Which of the crystals of space group P3m1 has the wanted maximum zone-centre phonon frequency without LO shift

One at a time, 14 crystals of space group P3m1 are calculated with PBE in CP2K 2026.2 until one has a maximum zone-centre phonon frequency without LO shift of 485.8 cm⁻¹, within 20.0 cm⁻¹.

The table lists the volume per atom for each candidate, taken from earlier calculations.

```
candidate  volume per atom (Å³)
Cd2TeSe                  33.145
Ga2AsP                   22.449
Al2GaSbP2                23.942
HfSiC2                   13.094
ZnCdHgS3                 24.530
ZnCdHgTe3                34.471
AlBiAsP                  28.628
GaInSbP                  28.384
CdSnSbN                  26.072
GaAlN2                   11.262
LiYSO                    18.009
ScAlP2                   23.559
GaAlSb2                  30.344
ZnCdHgSe3                28.218
```

Earlier results suggest a rule for crystals of space group P3m1. Those with a larger volume per atom mostly show a lower maximum zone-centre phonon frequency without LO shift, and the next candidate is picked accordingly. The first candidate is GaInSbP, with a maximum zone-centre phonon frequency without LO shift of 313.5 cm⁻¹. The result falls short. Choosing a smaller volume per atom leads to Ga2AsP (22.449 Å³), which gives 336.5 cm⁻¹. That is too low, so next comes a crystal with a smaller volume per atom: HfSiC2, at 13.094 Å³. It gives 767.7 cm⁻¹. A straight line through the two latest results meets the target at a volume per atom of about 19.210 Å³. LiYSO (18.009 Å³) is the nearest still untried, and it gives 491.5 cm⁻¹. This is the crystal that was looked for, so the search ends here.